The aim here is to find the biaxial strain in the (001) plane at which BiBrO (P4/nmm) attains a density of 8.099 g/cm³, to within 0.006 g/cm³. The answer comes from calculations with MACE-MPA-0+D3(BJ), run in MACE. Calculations are available only at the following settings: 0, +0.8, +1.6 and +2.4 %.

The first run, at 0 %, gives 8.178 g/cm³. It is well established that stretching a crystal usually lowers its density. As the current result was too high, the setting +0.8 % was the sensible next choice, and it returned 8.140 g/cm³. A straight line through the last two runs reaches the target at about +1.66 %. The nearest available setting is +1.6 %, which gives 8.099 g/cm³. This meets the target within the tolerance, and three runs were needed in all.